# Formation energy among crystals that contain hafnium

Problem: find one of 10 crystals that contain hafnium with a formation energy of -0.652 eV/atom, allowing 0.060 eV/atom. Calculations use PET-OMat-S in UPET, one candidate at a time.

For each candidate, the mean nearest-neighbour distance from earlier calculations is:

```
candidate    structure  mean nearest-neighbour distance (Å)
Hf4Ti3C3N4        I4mm                                2.172
Hf3Mo3CN5         P3m1                                2.194
HfTa             P-3m1                                3.019
HfTi2N3           C2/m                                2.151
Hf3Si2GeN8          Pm                                1.851
HfTiSi          P4/nmm                                2.701
ZrHf2N2            R3m                                2.276
HfSiGe3SnN8         Pm                                1.851
HfTi2CN2          Immm                                2.177
Hf2Cd           I4/mmm                                3.058
```

For crystals that contain hafnium, earlier results indicate that the formation energy is mostly higher where the mean nearest-neighbour distance is larger. The choice of candidates follows this trend.

We begin with HfTa and obtain 0.217 eV/atom. This result is too high. A crystal with a smaller mean nearest-neighbour distance is tried next. That is ZrHf2N2, with a mean nearest-neighbour distance of 2.276 Å. It gives -1.504 eV/atom. A linear estimate based on the last two runs points to a mean nearest-neighbour distance of about 2.644 Å. HfTiSi, at 2.701 Å, is the nearest remaining choice and gives -0.719 eV/atom. After three runs, the interval for mean nearest-neighbour distance has narrowed to 2.701 Å to 3.019 Å. This follows from the results and from the rule used to choose each candidate. Since no untried candidate lies in the interval, no further run is made. The closest value found was -0.719 eV/atom, obtained for HfTiSi.